Strain along [1-100] under uniaxial stress as a means of setting the volume per atom of SiC (R3m)

Calculations with Tersoff, run in LAMMPS, are used to locate the strain along [1-100] under uniaxial stress at which the volume per atom of SiC (R3m) comes to 10.463 Å³, with a tolerance of 0.010 Å³. Calculations are available at -1.5, -0.75, 0, +0.75 and +1.5 % and at no other settings.

A first calculation is made at 0 % and returns 10.355 Å³. The value so far is too low. Since stretching a crystal usually gives it more volume, the next setting is +0.75 %, which gives 10.408 Å³.

A linear estimate from the last two results puts the target near +1.53 %. The closest setting that can be used is +1.5 %, where the result is 10.461 Å³. With this result inside the tolerance, the search stops here, having taken three runs.